## A search among crystals that contain beryllium for a given Debye temperature

This search looks among 11 crystals that contain beryllium for one with a Debye temperature of 235.64 K, within 10.00 K. Candidates are calculated one by one with SevenNet-l3i5 in SevenNet. Earlier calculations give the mean nearest-neighbour distance of each candidate. The table lists these values.

| candidate | mean nearest-neighbour distance (Å) |
|---|---|
| Be2Cd3Te5 (R3m) | 2.656 |
| Be3CdTe4 (P-43m) | 2.544 |
| ZnBeS2 (I-42d) | 2.179 |
| KBe2BCl2O3 (R32) | 1.794 |
| LaScBe2O5 (Cc) | 1.745 |
| LaYBe2O5 (Cc) | 1.791 |
| Be2Hg2SeS3 (P3m1) | 2.301 |
| MgBeSi2As4 (I-4) | 2.360 |
| MgBeGe2As4 (I-4) | 2.376 |
| MnBeSe2 (P-4m2) | 2.359 |
| NaBeAs (P6_3/mmc) | 2.529 |

Earlier results for crystals that contain beryllium show a trend. Those with a larger mean nearest-neighbour distance mostly have a lower Debye temperature. We use this to guide the choice.

For KBe2BCl2O3, the first candidate, the calculated Debye temperature is 493.65 K.

The value exceeds the target. Be3CdTe4, whose mean nearest-neighbour distance is larger at 2.544 Å, is calculated next. It gives 230.06 K.

The value fits the target within the tolerance. The search ends after two runs.